Target: a volume per atom of 14.110 Å³ (tolerance 0.020 Å³) for ZrO2 (I4_1/amd), adjusted through the biaxial strain in the (110) plane. Method: rigid-ion Morse, LAMMPS 22 Jul 2025. Calculations are available only at -3, -2, -1 and 0 %.

The first run, at -3 %, gives 13.832 Å³. Because stretching a crystal usually gives it more volume and the present value is too low, setting -1 % was taken next. It gave 14.113 Å³. This value lies within the tolerance of the target, and the search stops here. Interpolation between the runs places exactly 14.110 Å³ at about -1.02 %.